**Selection by density among crystals of space group P3m1 that contain sulfur**

This section searches 15 crystals of space group P3m1 that contain sulfur for one whose density is 7.403 g/cm³, within 0.100 g/cm³. Each candidate is calculated separately with PET-OMAD-S in UPET. The mean atomic mass of each candidate is already known and is listed below.

| candidate | mean atomic mass (u) |
|---|---|
| Zn3Cd2Hg3S8 | 80 |
| Zn3Hg3Se5S | 102 |
| CdSn2Se2S | 90 |
| Zn2Cd4Se3S3 | 76 |
| Zn2Hg2TeS3 | 94 |
| Hg8SeS7 | 119 |
| MgZn3Te2S2 | 67 |
| Cd4TeSe2S | 96 |
| Sn2PbSe2S | 106 |
| CdSiCS | 46 |
| MgPb2SeS2 | 97 |
| BePbSeS | 82 |
| CdHg5Te3S3 | 133 |
| ZnBeS2 | 35 |
| Mg2ZnCd3Se5S | 73 |

Earlier results for crystals of space group P3m1 that contain sulfur show that a higher mean atomic mass mostly goes with a higher density. This tendency guided the choice of candidates.

Starting with MgZn3Te2S2, the calculated value is 4.597 g/cm³. The result lies below the target, so CdHg5Te3S3, whose mean atomic mass is higher at 133 u, is calculated next. It yields 7.410 g/cm³. Its value lies within the tolerance, and it is thus the crystal sought.